The task is to find the biaxial strain in the (100) plane at which the minimum direct gap of Si3SnO8 (C2/m) reaches 3.147 eV, within 0.010 eV. PBE calculations in VASP provide the answer. The setup permits calculations at -0.5, 0, +0.5 and +1 % and at no other settings.

A first calculation at 0 % returns 3.052 eV. That lies below the target. One run cannot show which way to move, so the next run goes to +0.5 % and gives 2.960 eV.

A linear estimate from the last two results points to roughly -0.52 %, so the next run goes to -0.5 %, the closest available setting, and returns 3.146 eV. This lies within the tolerance around the target of 3.147 eV, so the search stops after three runs.

All runs described so far appear in the table below in the order they were made.

| strain (%) | minimum direct gap (eV) |
|---|---|
| 0 | 3.052 |
| 0.5 | 2.960 |
| -0.5 | 3.146 |